Search for a target elastic constant C44 among crystals of space group I-42d

Which of 9 crystals of space group I-42d has an elastic constant C44 of 19.87 GPa, within 2.00 GPa? The elastic constant C44 is calculated for one candidate at a time with PBE in the unnamed code.

For each candidate, the mean nearest-neighbour distance from earlier calculations is as follows.

\begin{tabular}{lr}
\hline
candidate & mean nearest-neighbour distance (Å) \\
\hline
GeSe2 & 2.40 \\
GeSn2N4 & 1.93 \\
ZnSnP2 & 2.44 \\
ZnSiP2 & 2.30 \\
BeSnP2 & 2.28 \\
CdSnP2 & 2.56 \\
AlCuSe2 & 2.43 \\
InAgSe2 & 2.65 \\
ZnGeP2 & 2.37 \\
\hline
\end{tabular}

The choice is guided by earlier results for crystals of space group I-42d, in which the elastic constant C44 is mostly lower where the mean nearest-neighbour distance is larger.

The first candidate, ZnSiP2, gives an elastic constant C44 of 69.65 GPa. To lower the result, InAgSe2, with a larger mean nearest-neighbour distance of 2.65 Å, is calculated next: 19.68 GPa. This crystal is therefore the one sought, and the search ends.